Here we look for a crystal among 12 crystals of space group Amm2 with a longitudinal speed of sound of 7.085 km/s, within 0.100 km/s, calculating the longitudinal speed of sound with PET-OMat-S in UPET candidate by candidate. For each candidate, the volume per atom is known from earlier calculations:

```
candidate,volume per atom (Å³)
TiAl2CoCu2,13.2
TiCo4Ir2W,12.7
Co9Rh,11.2
ScNbGe2,18.2
MnZn3Te3Se,28.5
TaW2MoP4,14.9
Ti2TaNi3Ge3,14.1
In8As5P3,28.4
CoNiB2,7.9
ScInN2,12.3
ZrTiNiSi3,15.1
TiNb2CN2,10.9
```

As a guide, earlier results show that crystals of space group Amm2 with a larger volume per atom mostly have a lower longitudinal speed of sound.

The first crystal calculated is TiCo4Ir2W. Its longitudinal speed of sound is 5.524 km/s. Too low. Moving to a smaller volume per atom, the next choice is CoNiB2 (7.9 Å³), which yields 7.742 km/s. From a straight line through the last two points, the target corresponds to a volume per atom of roughly 9.3 Å³. Among the remaining crystals, TiNb2CN2 with 10.9 Å³ comes closest. It gives 8.364 km/s. Against the rule of thumb, TiNb2CN2 ends up further from the target. Clearly the volume per atom is not the only thing that matters here, so the search continues. To bring the value down, a crystal with a larger volume per atom is needed. ScInN2, with a volume per atom of 12.3 Å³, gives 7.130 km/s. The result falls within the tolerance, so this crystal is the answer and no more candidates need checking.